This report tracks a search for the pressure that brings the lattice parameter a of P4SeS5 (Cm) to 12.1409 Å within 0.0200 Å, using LDA in CP2K. Calculations can be run at 0, 0.5, 1 and 2 GPa and at no other settings.

The first run, at 0 GPa, gives 12.4506 Å. The value so far is too high. Since pressure usually shortens the lattice parameters, the next run used 1 GPa, which gave 12.2704 Å. A straight line through the last two results meets the target at about 1.72 GPa, so we run at the nearest available setting, 2 GPa, and get 12.1303 Å. That lies within tolerance of the target of 12.1409 Å. The search ends after three runs.